### Screening crystals of space group R3 for a chosen formation energy

The target is a formation energy of -1.77 eV/atom, within 0.08 eV/atom, among 9 crystals of space group R3. Each candidate is calculated separately with r2SCAN in VASP 6.6.1. The table lists the volume per atom of each candidate from earlier calculations.

| candidate | volume per atom (Å³) |
|---|---|
| Si7C | 15.9 |
| FeRuBi2O6 | 12.5 |
| Al2GaBiO6 | 10.2 |
| AlCoBi2O6 | 11.0 |
| MgHfCdGeO6 | 11.0 |
| Y2AlGaO6 | 11.7 |
| MgHf2ZnO6 | 11.4 |
| CsKSnH6O6 | 11.6 |
| GaCuSn2O6 | 11.4 |

Earlier results for crystals of space group R3 show that those with a larger volume per atom mostly have a higher formation energy. This guides the choice.

For Al2GaBiO6, the first candidate, the formation energy is -2.41 eV/atom.

The value is too low, so AlCoBi2O6 is tried next for its larger volume per atom of 11.0 Å³. It gives -1.77 eV/atom.

This is the crystal that was looked for, and the search ends.